For TaNbAl2O8 (Cm), the biaxial strain in the (100) plane is sought at which the band gap equals 4.190 eV to within 0.010 eV. The runs were made in VASP with r2SCAN. For this question, results can be obtained at -3, -2, -1 and 0 % only.

A first run was made at 0 %, giving 4.117 eV.

Since the first run, at an extreme setting, gave a value that was too low, the settings on one side only are left. The next run is made with −1 %, giving 4.186 eV.

The search was completed after two runs: −1 % gives 4.186 eV, which meets the target.